**Finding the biaxial strain in the (110) plane that gives RbCl (CsCl type) a chosen band gap**

At which biaxial strain in the (110) plane does the band gap of RbCl (CsCl type) reach 5.67 eV, within 0.01 eV? Calculations with rSCAN in GPAW 26.7.0 answer this. Runs can be made at -2.4, -1.2, 0, +1.2 and +2.4 % only.

The first run, at 0 %, gives 5.76 eV. The value is above the target. The direction is not yet known, so a second run follows at −1.2 %. The result is 5.81 eV. By a linear estimate, the target lies at about +2.2 %. The run is made at +2.4 %, the nearest possible setting. It yields 5.58 eV. A linear estimate from the last two runs puts the target near +1.0 %. The closest setting is +1.2 %, which gives 5.67 eV. The value is within the tolerance of the target, so the search stopped.

Each run described above is listed below. The rows follow the order of the runs.

```
strain (%)  band gap (eV)
0                    5.76
−1.2                 5.81
2.4                  5.58
1.2                  5.67
```